### Finding the biaxial strain in the (001) plane at which Ca2H2BrCl (P4mm) reaches a set mean nearest-neighbour distance

Goal: the biaxial strain in the (001) plane at which the mean nearest-neighbour distance of Ca2H2BrCl (P4mm) reaches 2.4922 Å, within 0.0020 Å. Calculations use optB88-vdW in SIESTA. The choice is limited to -3, -2, -1 and 0 %. Runs at other settings are not possible.

At 0 %, the first calculation gives 2.5247 Å.

Stretching a crystal usually moves its atoms apart. The value so far is too high. So -2 % is tried next. It gives 2.5021 Å.

By a straight line through the last two results, the target lies near -2.9 %. -3 % is the closest setting available. It yields 2.4915 Å.

This is within the tolerance. The search ends here.